### Screening crystals of four elements for a given maximum zone-centre phonon frequency without LO shift

This section searches 12 crystals of four elements for a crystal with a maximum zone-centre phonon frequency without LO shift of 767.2 cm⁻¹, allowing a deviation of 20.0 cm⁻¹. Calculations with PBEsol in GPAW 26.7.0 are carried out for one candidate after another. The table below lists the volume per atom of each candidate, taken from earlier calculations.

| candidate | structure | volume per atom (Å³) |
|---|---|---|
| TiAlCuAg | P4mm | 14.77 |
| CdSnAsP | I2_12_12_1 | 26.36 |
| Ba2TiPbO6 | P4mm | 14.26 |
| ZrTiCN | P4/mmm | 10.98 |
| BaSrHf2O6 | Cmmm | 14.13 |
| TaAlCuAg | P4mm | 15.00 |
| Rb4PdPtC4 | P-3m1 | 25.66 |
| LaLuAl2O6 | R32 | 10.46 |
| AlIn4As2P3 | Cm | 25.25 |
| Cs2Ca2BrCl5 | Cmmm | 31.57 |
| SrPbPBr | Pmm2 | 39.99 |
| Sr2ZrTiO6 | Fm-3m | 12.89 |

Earlier results for crystals of four elements indicate that the volume per atom and the maximum zone-centre phonon frequency without LO shift mostly move in opposite directions. Candidates with a larger volume per atom are therefore expected to have a lower maximum zone-centre phonon frequency without LO shift.

The first calculation is made for CdSnAsP and yields 319.0 cm⁻¹.

This is too low, so the next candidate should have a smaller volume per atom: TaAlCuAg, with 15.00 Å³. It gives 323.5 cm⁻¹.

The result lies below the target, so the search turns to LaLuAl2O6, whose volume per atom of 10.46 Å³ is smaller. Its calculated value is 755.6 cm⁻¹.

This crystal meets the target of 767.2 cm⁻¹ within the tolerance, and the search ends after three runs.